## Selecting from crystals that contain gallium by volume per atom

The goal is a volume per atom of 22.6 Å³, within 0.5 Å³. We test 13 crystals that contain gallium one by one, using revPBE in SIESTA.

The table lists the mean atomic mass of each candidate, which is already known.

| candidate | structure | mean atomic mass (u) |
|---|---|---|
| GaIn2As2N | Imm2 | 77.2 |
| Ga6AsP5 | P3m1 | 54.0 |
| ScAlGaInO6 | Cm | 35.2 |
| AlGa2InO6 | R3 | 37.7 |
| AlGaIn2N4 | P3m1 | 47.8 |
| GaIn2SbAs2 | Imm2 | 95.2 |
| GaAl3N4 | P3m1 | 25.8 |
| GaInP2N4O2 | P1 | 33.5 |
| GaIn3Pt2 | P-4m2 | 134.1 |
| GaAl3N4 | P-43m | 25.8 |
| GaInO3 | R32 | 46.5 |
| Ga2InP3 | R3 | 57.9 |
| ScGaO3 | cubic perovskite | 32.5 |

Among crystals that contain gallium, those with a higher mean atomic mass mostly have a larger volume per atom, according to earlier results. The search uses this trend. The first candidate is GaIn2As2N. Its volume per atom comes out at 23.4 Å³. This is too high, so a crystal with a lower mean atomic mass is next: Ga2InP3, with 57.9 u. It gives 23.5 Å³. Ga2InP3 breaks the rule of thumb. Its result lies further from the target. Other factors besides mean atomic mass matter. The search continues. Since the value is too high, we try AlGaIn2N4. Its mean atomic mass of 47.8 u is lower. The result is 13.9 Å³. A linear estimate from the last two results points to a mean atomic mass near 57.0 u. The closest remaining candidate is Ga6AsP5 (54.0 u). Its result is 22.1 Å³. It meets the target within the tolerance. The search ends after four runs.